PBE calculations in CP2K 2026.2 are used to find the biaxial strain in the (100) plane at which Ta2O5 (Cmmm) has a minimum direct gap of 2.91 eV, to within 0.01 eV. Only the settings -0.5, 0, +0.5 and +1 % are open for runs.

Starting at 0 %, the result is 2.94 eV. Too high. One run does not show which way to go, so a second run is made at −0.5 %: 2.97 eV.

From a linear estimate, the target lies at about +0.50 %. Running the nearest setting, +0.5 %: 2.91 eV. This is within the tolerance, so the search ends.